# Search over strain along [001] under uniaxial stress for a given uniaxial stress of ZrZnNi4 (F-43m)

This search varies the strain along [001] under uniaxial stress for ZrZnNi4 (F-43m). The target uniaxial stress is −0.8 GPa, within 0.2 GPa. Each run is a calculation with SevenNet-0 in SevenNet 0.13.0. Only the settings -1.6, -0.8, +0.8 and +1.6 % can be computed.

The first run, at +0.8 %, gives 0.9 GPa. Result so far: too high. From physics, more stretching needs more tensile stress. The search therefore continues with −0.8 %, which gives −0.9 GPa. This matches −0.8 GPa within the tolerance. The search stops after two runs.